## Selecting from crystals that contain aluminium by volume per atom

Using PBE+D2 in Quantum ESPRESSO 7.5, the volume per atom is calculated candidate by candidate until one of the 9 crystals that contain aluminium comes within 0.500 Å³ of 12.428 Å³. Below, each candidate is shown with its mean atomic mass, which is available in advance.

| candidate | structure | mean atomic mass (u) |
|---|---|---|
| Al2SbAs | R3m | 63 |
| AlN | rock salt | 20 |
| YSc2AlN4 | Pmmm | 33 |
| AlCuO2 | P6_3/mmc | 31 |
| YAlN2 | P4/mmm | 36 |
| YScAl2N4 | Pmmm | 30 |
| AlAs | wurtzite | 51 |
| Al3As2P | P3m1 | 44 |
| YAl3N4 | Pmmm | 28 |

Within crystals that contain aluminium, earlier results point to a larger volume per atom for those with a higher mean atomic mass, in most cases. This serves as a guide in the search. Starting with YScAl2N4, the calculation gives 11.134 Å³. The result falls short of the target. Moving to a higher mean atomic mass, the next candidate is AlCuO2 (31 u), which gives 10.102 Å³. This does not fit the rule of thumb: the result for AlCuO2 is further from the target, showing that mean atomic mass alone does not settle it. The search continues. With the result too low, YAlN2 follows, having a higher mean atomic mass of 36 u. It gives 12.199 Å³. This is the crystal that was looked for, so the search ends here.